We look for the strain along [0001] under uniaxial stress that brings the transverse strain of Si3Ge2Sn (P3m1) to 0.190 % (tolerance 0.020 %), calculating with PBE in VASP 6.6.1. The choice is limited to -1, -0.5, +0.5 and +1 %. Settings in between can't be run.

We start at +1 % and get -0.189 %. The value so far is too low. Since a crystal that is stretched in one direction usually shrinks across it, the next setting to try is -0.5 %. It gives 0.096 %.

The linear estimate from the last two runs is about -0.99 %. The closest available setting is -1 %, and it gives 0.190 %. This meets the target, and we stop.